This section determines the strain along [100] under uniaxial stress at which Cu3Ag2PdSn2 (Pm) has a volume per atom of 16.43 Å³, to within 0.01 Å³, using PBE calculations in VASP. I could run the calculations only at the following settings: -2.4, -1.6, -0.8 and 0 %.

My first calculation was made at 0 % and gave 16.53 Å³. The last result was too high, and because stretching a crystal usually gives it more volume, the following run used -1.6 %. It returned 16.46 Å³. According to a linear estimate, the target lies at about -2.29 %. The run at -2.4 %, as close to this as the settings allow, gave 16.42 Å³. Since this value lies within the tolerance, no further runs were needed, and the search took three runs in total.

The runs described above are listed below in the order in which I carried them out.

| strain (%) | volume per atom (Å³) |
|---|---|
| 0 | 16.53 |
| -1.6 | 16.46 |
| -2.4 | 16.42 |